We ask at which pressure the density of Sb4Te5Se (Cm) reaches 7.018 g/cm³, within 0.060 g/cm³, and answer with PBE+D3(BJ) calculations in VASP. Runs are available at 0, 2, 4 and 8 GPa and at no other setting.

The search begins at 0 GPa, which gives 6.644 g/cm³. The value so far is too low. Since pressure raises the density, the search moves to 2 GPa, which gives 7.011 g/cm³. This falls inside the tolerance, and no further run is needed.